Which shear strain ε_xy gives Ir (fcc) an energy above the undeformed crystal of 3.5 meV/atom? A deviation of up to 0.8 meV/atom is accepted. The energy above the undeformed crystal is calculated with PBEsol in the unnamed code. Calculations can be done for +0.29, +0.57, +0.86, +1.14, +1.43, +1.71 and +2 % and for no other setting.

We start at +0.29 % and get 0.4 meV/atom. Current value: too low. Because the energy rises as the crystal is deformed further, we move to +1.14 %. Result: 6.5 meV/atom. The target lies between the results at +0.29 % and +1.14 %. So we try +0.86 %, between them. It gives 3.7 meV/atom. That is within the tolerance, so no further run is needed. Total: three runs.